The question addressed is at which biaxial strain in the (0001) plane the minimum direct gap of GaInO3 (R3c) comes to 1.682 eV, within 0.030 eV. It is answered with WC calculations in SIESTA 5.4.2. Runs are restricted to -1.5, 0, +1.5 and +3 %.

A first run is made at +1.5 % and gives 1.365 eV.

The value falls short of the target. Since the direction is not known from a single run, a second run is made at −1.5 %, giving 1.664 eV.

This lies within the tolerance of the target, and the search is stopped here.